This memo reports a search among 14 crystals of space group R3m that contain phosphorus for one with an effective hole mass of 0.29 mₑ, to within 0.01 mₑ. Candidates are calculated one after another with LDA using VASP. The table below lists the minimum direct gap of each candidate, taken from earlier calculations.

| candidate | minimum direct gap (eV) |
|---|---|
| Ga4InP5 | 1.097 |
| Al3BP4 | 1.191 |
| Al2In3AsP4 | 0.810 |
| Ga4AsP3 | 1.242 |
| Ga7AsP6 | 1.295 |
| Al5Sb2As2P | 0.534 |
| Al2Ga2In3P7 | 0.921 |
| Al5AsP4 | 2.207 |
| Al3In2As3P2 | 0.884 |
| Ga3In2As3P2 | 0.407 |
| Al4SbAs2P | 0.659 |
| Al7AsP6 | 2.146 |
| Al3GaAsP3 | 1.667 |
| Al2Ga3As2P3 | 1.226 |

For crystals of space group R3m that contain phosphorus, earlier results link a larger minimum direct gap to a larger effective hole mass in most cases. The choice of candidates follows that trend. The first candidate is Al3In2As3P2, and its effective hole mass comes out as 0.22 mₑ. Too low. Moving to a larger minimum direct gap, the next candidate is Ga7AsP6 (1.295 eV), which gives 0.23 mₑ. Next, Al3GaAsP3, picked for its larger minimum direct gap of 1.667 eV because the last value was too low. It returns 0.29 mₑ. That matches the target of 0.29 mₑ, and the search ends after three runs.